Calculations with MACE-MPA-0 in MACE 0.3.16 determine the pressure at which the mean nearest-neighbour distance of Si2C (P3m1) comes to 1.9833 Å, within 0.0010 Å. The accessible settings are limited to 0, 2, 4 and 6 GPa.

First run: 0 GPa, with 1.9904 Å.
So far the value is too high, and pressure usually brings the atoms closer together. This points to 4 GPa, which gives 1.9748 Å.
A linear estimate from the last two runs puts the target near 1.8 GPa. The closest setting available is 2 GPa, which gives 1.9826 Å.
The result is within the tolerance, so the search stops here, after three runs.